At which pressure does the lattice parameter a of Sr2ZrPbO6 (P4/mmm) reach 4.201 Å, within 0.002 Å? This is answered by calculations with MACE-MPA-0+D3(BJ) in MACE 0.3.16. The admissible settings are 0, 1.5, 3 and 4.5 GPa, and no values between them are computed.

At 0 GPa, the starting point, the result is 4.217 Å.

So far the value is too high. It is known that pressure usually shortens the lattice parameters. The search therefore moves to 1.5 GPa, with the result 4.202 Å. This meets the target of 4.201 Å within the tolerance. The search is complete.